Which of 11 crystals of space group R3m has an effective electron mass of 0.245 mₑ, within 0.030 mₑ? The effective electron mass is calculated with PBEsol in Quantum ESPRESSO, one candidate at a time. We start from earlier calculations of the band gap. The table gives it for every candidate.

| candidate | band gap (eV) |
|---|---|
| Sc3PO7 | 4.698 |
| Zn2Cd3Se2S3 | 1.020 |
| Zn5Cd2S7 | 1.387 |
| MgZnAl3GaO8 | 3.911 |
| Y2ScAl2N5 | 2.164 |
| ZnInPS | 0.703 |
| Ti2Ni2SiGe | 0.719 |
| Ga5As4P | 0.617 |
| CsGeI3 | 0.700 |
| K4ZnAsP | 0.891 |
| NaAgBrF | 1.143 |

We rely on a trend seen in crystals of space group R3m. There, the effective electron mass is mostly larger when the band gap is larger. The trend applies only to crystals of space group R3m.

1. For the first candidate, ZnInPS, the effective electron mass is 0.109 mₑ.
2. Since the result is too low, the next choice is K4ZnAsP, with a larger band gap of 0.891 eV. The calculation gives 0.253 mₑ.

Its result meets the target of 0.245 mₑ. This crystal is the answer.